**Searching films that contain lead for a target electron affinity**

The task is to find, among 10 films that contain lead, a crystal with an electron affinity of 3.479 eV, to within 0.020 eV, calculating one candidate at a time with PBE in PySCF 2.15.1. The geometries used here come from an earlier relaxation with PBEsol. From earlier calculations we already know the band gap of each candidate, which is listed here:

```
candidate        crystal structure    film  band gap (eV)
Pb3TeSeS(100)                 I4mm   4.4 Å           1.34
Pb3TeSe2(110)               I4/mmm  12.5 Å           0.80
PbSe(110)                rock salt  13.1 Å           0.80
SnPbTeSe(11-20)                R3m   8.7 Å           0.77
SnPbTeS(11-20)                 R3m   6.5 Å           0.34
PbS(001)                 rock salt   8.8 Å           0.88
Pb2SeS(100)                 Pmn2_1   8.6 Å           1.01
SnPbSe2(11-20)                R-3m   4.3 Å           1.22
CsPbBr3(010)                  Pnma   4.5 Å           3.87
SnPb2TeSe2(100)               Imm2   8.7 Å           0.52
```

What guides the choice is a trend in earlier results for films that contain lead: where the band gap is larger, the electron affinity is mostly smaller. First up is Pb3TeSe2(110), which gives 3.614 eV. The result is too high, so a crystal with a larger band gap comes next: SnPbSe2(11-20), with a band gap of 1.22 eV. It gives 3.378 eV. A straight line through the last two results puts the target at a band gap of about 1.04 eV. Among the candidates left, Pb2SeS(100) comes nearest with 1.01 eV, and it gives 3.422 eV. The value is too low. The next choice is therefore PbS(001), which has a smaller band gap of 0.88 eV, and its result is 3.470 eV. So the search stops here, since this crystal is the one we were after, found after four runs.